We search for the pressure that brings the lattice parameter a of AlInAsP (Pmm2) to 4.0375 Å ± 0.0050 Å, using PBEsol in VASP 6.6.1. Calculations are available only at 0, 1.5, 3 and 6 GPa.

The first run, at 0 GPa, gives 4.0678 Å. The search moves to 3 GPa, because the value is too high and pressure usually shortens the lattice parameters. The result there is 4.0163 Å. A straight line through the last two runs reaches the target at about 1.8 GPa. The nearest available setting is 1.5 GPa, which gives 4.0408 Å. That matches the target of 4.0375 Å within the tolerance, and the search stops here.

All runs described above are listed below in the order they were made.

```
pressure (GPa)	a (Å)
0	4.0678
3	4.0163
1.5	4.0408
```